For GaAs (zinc blende), the thickness of a film with (110) faces is varied until the ionisation energy reaches 4.796 eV within 0.004 eV. All runs use PBE in GPAW. The crystal structures were relaxed beforehand with a different method, PBEsol. The set of permitted settings is limited to 4, 10, 16 and 22 Å.

Starting at 10 Å, the run returns 4.830 eV. The value is above the target, and the direction is not yet known. A second run is made at 22 Å, giving 4.794 eV. This value is close enough to the target, and the search stops here.